Search over strain along [001] under uniaxial stress for the density of HfTiSi2Ge2 (C2)

Target: a density of 7.34 g/cm³ for HfTiSi2Ge2 (C2), to within 0.01 g/cm³. Variable: strain along [001] under uniaxial stress. Calculations: SevenNet-0, SevenNet. Calculations are available only at -1.6, -0.8, 0, +0.8 and +1.6 %.

The first run, at 0 %, gives 7.38 g/cm³. The result is too high. The next setting, +0.8 %, was taken on the side indicated by the fact that stretching a crystal usually lowers its density. It gave 7.36 g/cm³. A straight line through the last two results puts the target near +1.60 %. At +1.6 %, the nearest setting available, the value is 7.34 g/cm³. This is within the tolerance of the target, and the search ends.